This section searches 15 crystals of space group Cm for a minimum direct gap of 1.917 eV, with a tolerance of 0.100 eV. The calculations use LDA in Quantum ESPRESSO and proceed candidate by candidate. Before these calculations, the structures were relaxed with PBEsol. The mean atomic mass of every candidate is already known. The table lists it.

```
candidate   mean atomic mass (u)
AlGaO3                     28.94
Al2SiGeO7                  24.24
Al5GaP6                    32.54
NbVO5                      31.98
AlGa5N6                    38.30
Sc5AlN6                    27.98
Ge5Te2Se2S                 80.84
CdH2O2                     29.28
LiInMoO4                   40.24
ScInO3                     41.55
AlGa2SbP2                  58.36
Al3InN4                    31.47
SiGe                       50.36
AlGa2P2N                   40.40
Y3Sc2InN6                  46.29
```

Among crystals of space group Cm, a higher mean atomic mass has in earlier results mostly gone together with a smaller minimum direct gap. The search draws on this tendency. Starting with SiGe, we obtain 0.608 eV. The value lies below the target. A lower mean atomic mass is called for, and NbVO5, at 31.98 u, gives 1.895 eV. This lies within the tolerance. This crystal is the one that was sought.